Using GFN1-xTB in tblite, the strain along [001] under uniaxial stress was adjusted from run to run to bring the uniaxial stress of SiGeSn2 (Pmm2) to -0.374 GPa, within 0.040 GPa. The available settings are limited to -1, -0.5, +0.5 and +1 %.

At -0.5 %, the starting point, the result is -0.206 GPa. It is known that more stretching needs more tensile stress. As the value at this point was too high, -1 % was chosen next and returned -0.402 GPa. As this is close enough to the target of -0.374 GPa, no further runs were needed. Between the runs, an interpolated estimate for exactly -0.374 GPa is -0.929 %.